Finding a crystal with the wanted electron affinity among sheets that contain sulfur

The question is which of 15 sheets that contain sulfur has an electron affinity of 5.57 eV, within 0.07 eV. I calculated candidates one at a time using LDA in Quantum ESPRESSO 7.5. Structure relaxation was done earlier with PBE+D3(BJ), and I kept those structures here.

The band gap of each candidate is already known from earlier calculations, and I list it in the table below.

```
candidate,form,band gap (eV)
GaS,2 layers,1.92
InS,"turned 180°, S over S",1.32
SnS2,single layer,1.39
MgAl2S4,2 layers,1.91
PtSnSe2S2,2 layers,0.41
TiS3,single layer,0.19
ZrS2,5 layers,0.71
GeSnS4,2 layers,0.70
WMoS4,3 layers,0.97
Sb2S2O,single layer,0.26
MoS2,2 layers,1.14
WS2,"turned 180°, S over S",1.60
ZrHfS4,4 layers,0.85
Sb2S2IBr,2 layers,1.54
HfTiS4,single layer,0.29
```

For sheets that contain sulfur, earlier results point to a pattern: a larger band gap usually comes with a smaller electron affinity. That is what I went by here. The search starts at GeSnS4, whose electron affinity is 5.93 eV. To bring the value down I chose WMoS4, with a larger band gap (0.97 eV). It gives 4.49 eV. From a linear estimate over the last two runs, the band gap should be about 0.77 eV. The closest remaining candidate is ZrS2 at 0.71 eV, which gives 5.71 eV. By a straight line through the two latest results, the target lies near a band gap of 0.74 eV. So next is ZrHfS4, at 0.85 eV: 5.64 eV. That is close enough to 5.57 eV, so the search ends with this crystal.